Ge2Bi2Se5 (single layer): setting the ionisation energy by biaxial strain in its plane

Calculations in PySCF with LDA are used here. They should find the biaxial strain in its plane at which Ge2Bi2Se5 (single layer) reaches an ionisation energy of 5.812 eV, within 0.004 eV. Structure relaxation was done separately, with HSE06. Each run must use one of the listed settings. These are -0.5, 0, +0.5 and +1 %.

The first run, at 0 %, gives 5.751 eV. This falls short of the target. A single point cannot show the way. At +0.5 %, the second run gives 5.782 eV.

A straight line through the last two runs reaches the target near +0.98 %. The closest available setting is +1 %. It gives 5.811 eV. That is close enough to 5.812 eV. The search stops after three runs.